We look for the strain along [010] under uniaxial stress that brings the transverse strain of FeCoB (Cm) to -0.5 % within 0.1 %, using PBEsol in VASP. Only -1.6, -0.8, +0.8 and +1.6 % are available as settings for the runs.

We start at +0.8 % and obtain -0.2 %. The current result is too high. We use the fact that a crystal that is stretched in one direction usually shrinks across it and choose +1.6 % as the next setting. This run gives -0.5 %. This matches the target -0.5 % within the tolerance, so no further run is needed. The search uses two runs.